Goal: a density of 9.14 g/cm³ for ZrSnPb2O6 (R3m), within 0.02 g/cm³, by adjusting the pressure. All runs use LDA in CP2K 2026.2. The available settings are 0, 2.5, 5 and 7.5 GPa. I cannot run the calculation at any other value.

The run at 0 GPa comes first and gives 8.72 g/cm³.

So far the result has been too low. Pressure raises the density, which is why I chose 5 GPa for the next run. The result was 9.02 g/cm³.

A straight line through the last two runs reaches the target at about 7.0 GPa. The nearest available setting is 7.5 GPa, which gives 9.15 g/cm³.

The search is complete after three runs, as the result falls within the tolerance.

For reference, here are all the runs from this workflow in the order in which they were carried out.

| pressure (GPa) | density (g/cm³) |
|---|---|
| 0 | 8.72 |
| 5 | 9.02 |
| 7.5 | 9.15 |